Find the share of V replaced by Ta that brings the shear modulus of V (bcc) to 57 GPa within 1 GPa. Calculations use PBEsol in VASP 6.6.1. Only 25, 50, 75 and 100 % may be used as settings for the runs.

At 100 % the result is 68 GPa. The first run, at the outermost setting, gave a value that is too high. With that, the search can only move in one direction. Next comes 50 %, with a result of 51 GPa. Linearly, the target would lie at about 68 %. The closest setting available is 75 %. It gives 57 GPa. This is within the tolerance of the target, so the search ends here.